Search among crystals that contain nitrogen for a target Young's modulus

Which of 12 crystals that contain nitrogen has a Young's modulus of 271 GPa, within 9 GPa? The Young's modulus is calculated for one candidate at a time, with PBE in the unnamed plane-wave code.

Values of the formation energy from earlier calculations are given below for all candidates.

```
candidate,structure,formation energy (eV/atom)
YSc3AlN5,R3m,-1.61
Sc3In2N5,R-3m,-0.97
Sc5In2N7,C2/m,-1.23
Nb3CN2,C2/m,-0.88
AlIn2N3,Cmc2_1,-0.33
Ta2NbN3,R32,-1.13
Mg2SiSnN4,I-4,-0.69
Ge3N4,P6_3/m,0.00
GaN,wurtzite,-0.44
YGaInN3,Cc,-0.58
TiNb2N3,C2/m,-1.23
AlIn2N3,Cm,-0.33
```

A trend known from earlier results for crystals that contain nitrogen was used: a higher formation energy mostly goes with a lower Young's modulus. The first candidate is Mg2SiSnN4, and its Young's modulus comes out as 196 GPa. The last value lies below the target. Moving to a lower formation energy, Sc3In2N5 (-0.97 eV/atom) is calculated, and 272 GPa is obtained. The target 271 GPa is thereby met, so this crystal was taken as the one looked for.